Locating a crystal of specified density among crystals of space group Amm2

Among 14 crystals of space group Amm2, one is sought whose density lies within 0.20 g/cm³ of 2.59 g/cm³. The density is obtained candidate by candidate from PBEsol calculations in VASP 6.6.1. Each candidate's mean atomic mass, known beforehand, is given in the table below.

```
candidate    mean atomic mass (u)
WSiO5                        41.7
PdRu5SiGe2                   87.2
TiTa2N3                      75.3
Sr2ZrHfO6                    54.1
ZnCdS2O8                     30.8
FeCo2NiB4                    34.5
Ge7Sn                        78.4
Zr2NbSnO8                    43.5
Mg5ZnAl2                     30.1
Al2Ga2Sb3P                   73.7
Cu3Ag3Sn2                    94.0
Hf3Ti3Al2Pt                 103.1
Cu6BiSbTe8                  108.3
Zr4Ta2NiGe2                 103.4
```

Within crystals of space group Amm2, earlier work shows that a higher density is mostly found together with a higher mean atomic mass, and candidates are chosen accordingly.

The first calculation, for WSiO5, yields 6.04 g/cm³. With the result above the target, Mg5ZnAl2 follows, having a mean atomic mass of 30.1 u, which is lower. Its result is 2.58 g/cm³. With the target of 2.59 g/cm³ met within the tolerance, the search ends here, after two runs, with this crystal.